The aim here is to find, among 11 films that contain oxygen, one with an ionisation energy of 6.91 eV to within 0.10 eV. Each candidate is calculated in turn using revTPSS in VASP 6.6.1. The structures used here come from a prior relaxation with PBEsol. From earlier calculations, we have the following values of band gap for the candidates.

<table>
<tr><th>candidate</th><th>crystal structure</th><th>film</th><th>band gap (eV)</th></tr>
<tr><td>SnO2(001)</td><td>rutile</td><td>4.8 Å</td><td>0.7</td></tr>
<tr><td>Zn2SeO(110)</td><td>–</td><td>8 Å, O at the surface</td><td>0.7</td></tr>
<tr><td>LaCuSeO(100)</td><td>P4/nmm</td><td>8.0 Å</td><td>1.5</td></tr>
<tr><td>LiNbO3(11-20)</td><td>R3c</td><td>10.3 Å</td><td>3.2</td></tr>
<tr><td>GeSnO4(100)</td><td>Cmmm</td><td>12.9 Å</td><td>1.0</td></tr>
<tr><td>GaHO2(010)</td><td>Pnma</td><td>6.0 Å</td><td>3.2</td></tr>
<tr><td>ZrHfSe2O2(010)</td><td>–</td><td>7 Å, Se at the surface</td><td>0.2</td></tr>
<tr><td>Ta3In3Se4O8(001)</td><td>–</td><td>8 Å, Se at the surface</td><td>0.5</td></tr>
<tr><td>Ba2Mn2Se2OF2(100)</td><td>I4/mmm</td><td>4.2 Å</td><td>0.8</td></tr>
<tr><td>Si5Se2O8(0001)</td><td>–</td><td>9 Å, Se at the surface</td><td>2.7</td></tr>
<tr><td>TaNbO5(100)</td><td>Pmn2_1</td><td>9.6 Å</td><td>2.2</td></tr>
</table>

Among films that contain oxygen, earlier results indicate that the band gap and the ionisation energy tend to rise together. This is used to guide the choice.

Our first calculation, for Ta3In3Se4O8(001), yields 5.96 eV.

Since the result is below the target, the next candidate should have a larger band gap. We pick LaCuSeO(100) (1.5 eV), which gives 3.59 eV.

The outcome for LaCuSeO(100) runs against the rule of thumb, so the band gap cannot be all that matters. We proceed with the remaining candidates. With the result below the target, we try LiNbO3(11-20), whose band gap of 3.2 eV is larger. Its result is 6.93 eV.

That meets the target: LiNbO3(11-20) gives 6.93 eV, after three runs in total.